This search seeks the strain along [0001] under uniaxial stress for which In2O3 (R-3c) has a mean nearest-neighbour distance of 2.1554 Å, with a tolerance of 0.0007 Å. Each run is a PET-OMat-S calculation performed in UPET 0.3.1. Within this study, a crystal can be evaluated at -3, -1.5, 0, +1.5 and +3 % only.

At 0 %, the initial calculation yields 2.1590 Å.

The result up to this point is too high. Given that stretching a crystal usually moves its atoms apart, the setting −1.5 % is examined next. It gives 2.1557 Å.

This agrees with the target of 2.1554 Å within the tolerance, and the search ends after two runs.